### Matching a wanted volume per atom for Y2Sc5N7 (R-3m) by adjusting the biaxial strain in the (0001) plane

We want the biaxial strain in the (0001) plane at which Y2Sc5N7 (R-3m) has a volume per atom of 12.28 Å³, to within 0.03 Å³. The runs use LDA in VASP. The available settings are 0, +1, +2 and +3 %. There are no runs at any other setting.

At 0 %, the result is 11.77 Å³. We know that stretching a crystal usually gives it more volume. With the current value too low, that points to +2 %, and the run there gives 12.12 Å³. A straight line through the last two runs reaches the target at about +2.9 %. The nearest available setting is +3 %, which gives 12.30 Å³. That is within the tolerance, so the search stops here.